The question was which share of P replaced by Te gave CdSnP2 (R3m) a lattice parameter a of 4.2924 Å, within 0.0040 Å. It was answered with calculations using MACE-MPA-0 in MACE 0.3.16. Runs were possible only at the following settings: 0, 7.14, 12.5 and 25 %.

A first calculation was made at 0 %. The result was 4.2560 Å.
The first run sat at one end of the range of settings and fell short of the target. With settings left on one side only, 7.14 % was chosen next. It gave 4.2928 Å.
This met the tolerance, and no further runs were needed. In total, two runs were made.
By interpolation, 4.2924 Å exactly would lie at about 7.06 %.